Search over shear strain between [001] and [110] for a prescribed maximum zone-centre phonon frequency without LO shift of CoSi (P2_13)

At which shear strain between [001] and [110] does the maximum zone-centre phonon frequency without LO shift of CoSi (P2_13) come to 427 cm⁻¹ within 1 cm⁻¹? This was determined from a series of PBE calculations performed with VASP 6.6.1. Runs are available at 0, +1.5, +3 and +4.5 % and at no other settings.

At +3 %, the calculated value is 432 cm⁻¹.

The value exceeds the target. To establish the direction of change, we ran a second calculation at 0 %, which yields 423 cm⁻¹.

A linear estimate based on the last two points places the target near +1.3 %. We therefore ran at +1.5 %, the closest setting available, and obtained 427 cm⁻¹.

As this falls within the tolerance, the search stops, having taken three runs in total.